The share of Se replaced by S giving a mean nearest-neighbour distance of 2.53 Å ± 0.01 Å for Mg2Ge2Te3Se3 (Cm) is sought. Runs are made with r2SCAN in VASP 6.6.1. Only the settings 0, 33.3, 66.7 and 100 % are available for calculation.

The first run is made at 100 %. Result: 2.49 Å.
The first run was made at an end of the available range and gave a value that was too low, so only settings on one side remain. 33.3 % was run next and gave 2.61 Å.
By a straight line through the two latest results, the target lies at about 78 %. The run at 66.7 %, nearest to it, gives 2.53 Å.
The value is within the tolerance, and the search was stopped here, after three runs.